## Worked exercise: searching crystals that contain scandium for a given minimum direct gap

Among 11 crystals that contain scandium, one with a minimum direct gap of 2.0 eV, within 0.1 eV, is to be found. Candidates are calculated one by one with LDA in SIESTA 5.4.2. The structures were not relaxed with the same method: that step was done earlier with PBEsol. We already know the mean atomic mass of all candidates:

| candidate | structure | mean atomic mass (u) |
|---|---|---|
| ScGaCu2O4 | P312 | 38 |
| ScAl2GaN4 | P4mm | 28 |
| YSc3In2N6 | C2/m | 45 |
| Sc2BN3 | P6_3mc | 24 |
| ScGaO3 | R3c | 33 |
| ScGaN2 | R-3m | 36 |
| Sc2GaInS6 | Cm | 47 |
| Y3ScGa2N6 | Cm | 45 |
| ScInC3N6 | R3c | 25 |
| ScNiSb | half-Heusler | 75 |
| ScAlN2 | P3m1 | 25 |

Earlier calculations on crystals that contain scandium show that the minimum direct gap mostly decreases as the mean atomic mass increases. This rule, which we apply only to crystals that contain scandium, guides the choice.

We start with ScGaCu2O4. The calculation gives 1.7 eV.

This is too low, so we turn to a crystal with a lower mean atomic mass: ScGaO3, with 33 u. It gives 3.9 eV.

A straight line through the last two results puts the target at a mean atomic mass of about 37 u. Of the remaining crystals, ScGaN2 comes nearest (36 u), and it gives 2.8 eV.

After three runs, the search ends without finding the crystal. The rule we followed and the values already computed point to a mean atomic mass somewhere between 36 u and 38 u. None of the remaining candidates lies in that window. Of all the results, that of ScGaCu2O4 came closest, at 1.7 eV.